This entry records the search for the pressure at which the lattice parameter a of PdPbS2 (Imma) reaches 6.4612 Å, within 0.0030 Å. Each run is a PBEsol calculation performed in GPAW 26.7.0. Calculations are available only at the following settings: 0, 2, 4 and 8 GPa.

At 0 GPa, the initial calculation yields 6.4243 Å.
At the extreme setting used first, the value was too low. This leaves only the settings on one side to be tried. The run at 2 GPa gives 6.4397 Å.
From the last two runs, a linear estimate puts the target at about 4.8 GPa. Of the settings available, 4 GPa lies closest, and there the result is 6.4603 Å.
This lies within the tolerance around the target of 6.4612 Å, and the search ends after three runs.

The table that follows gathers all of the runs described above, in their original order.

| pressure (GPa) | a (Å) |
|---|---|
| 0 | 6.4243 |
| 2 | 6.4397 |
| 4 | 6.4603 |